**Screening of crystals that contain zirconium for a chosen density**

Here the question is which of 12 crystals that contain zirconium reaches a density of 7.5 g/cm³ within 0.1 g/cm³, answered by calculating one candidate at a time with r2SCAN+rVV10 in the unnamed plane-wave code.

The mean atomic mass is already known for every candidate and is listed below.

```
candidate           mean atomic mass (u)
ZrWSi2 (P-6m2)                      82.8
ZrHf2TiS8 (P2/m)                    62.7
ZrGeTe (P4/nmm)                     97.2
ZrTi2Pb3O9 (Cmmm)                   63.5
Sr2ZrHfO6 (P4mm)                    54.1
Ca2ZrTiO6 (P4/mmm)                  31.5
Zr3SnPb2O9 (P-3m1)                  63.4
KZr2BiO6 (I-42m)                    52.7
ZrFe6Ge4 (R-3m)                     65.2
PbZrO3 (P4mm)                       69.3
ZrAg (P4/nmm)                       99.5
ZrSnTe2S2 (P-6m2)                   88.2
```

In earlier results for crystals that contain zirconium, a higher mean atomic mass usually came with a higher density. Candidates were selected with this in mind.

The first candidate is ZrAg, with a calculated density of 8.4 g/cm³. Too high. A crystal with a lower mean atomic mass is chosen, ZrSnTe2S2 (88.2 u), and gives 5.5 g/cm³. The linear estimate based on the last two results is a mean atomic mass of about 96.0 u. Of the candidates not yet calculated, ZrGeTe (97.2 u) lies nearest and yields 7.5 g/cm³. This matches 7.5 g/cm³ within the tolerance, and the search ends with this crystal.